The question addressed here is at which strain along [001] under uniaxial stress the volume per atom of GaCuS2 (P4/mmm) reaches 15.54 Å³, within 0.01 Å³. It is answered by PBEsol calculations in VASP. Within the present scheme, calculations are possible exclusively at 0, +1, +2 and +3 %.

The initial run is made at +1 % and yields 15.37 Å³.

The current value is too low. It is known that stretching a crystal usually gives it more volume. The search therefore moves to +3 %, which yields 15.54 Å³.

The target, 15.54 Å³, is thus reached within the tolerance after two runs.